## Biaxial strain in the (0001) plane needed for a chosen volume per atom in Ni3Ir3Si2Ge (P-6)

Target: a volume per atom of 12.681 Å³ for Ni3Ir3Si2Ge (P-6), within 0.010 Å³. I vary the biaxial strain in the (0001) plane and calculate with PET-OMat-S, using UPET. Only -2.25, -1.5, -0.75 and 0 % can be computed, so I stay with those.

Starting point 0 %. Result: 12.757 Å³. So far the result is too high. I know that stretching a crystal usually gives it more volume. That points to -1.5 %, and there I got 12.608 Å³. Drawing a straight line through the last two results, I expect the target at about -0.77 %. At -0.75 %, the nearest setting, the result is 12.685 Å³. This result is within the tolerance, so no further runs are needed.